A crystal with a band gap of 1.600 eV, to within 0.060 eV, is to be found among 14 sheets that contain hafnium. Each candidate is calculated in turn with r2SCAN+D3(BJ) in VASP 6.6.1. Listed below, for each candidate, is the mean nearest-neighbour distance as obtained in earlier calculations.

```
candidate,form,mean nearest-neighbour distance (Å)
HfSe2,4 layers,2.663
Zr2HfSnS8,single layer,2.542
Hf3Se5S,2 layers,2.605
ZrHf2Se6,single layer,2.668
HfS2,3 layers,2.535
ZrHfTe2Se2,single layer,2.742
ZrHf3Se8,2 layers,2.666
HfTaTe2S2,single layer,2.596
ZrHf2Se2S4,2 layers,2.565
ZrHf4S10,2 layers,2.536
HfS3,3 layers,2.321
Hf4Se3S5,2 layers,2.560
Hf2TeSe2S,2 layers,2.632
Hf2TiSe6,single layer,2.608
```

The choice was guided by earlier results for sheets that contain hafnium, in which the band gap is mostly smaller where the mean nearest-neighbour distance is larger.

For the first candidate, ZrHfTe2Se2, a value of 0.000 eV is found. Since the value is too low, a candidate with a smaller mean nearest-neighbour distance is chosen. HfS2 (2.535 Å) gives 1.560 eV. The target 1.600 eV is thereby met, so this crystal was taken as the one looked for.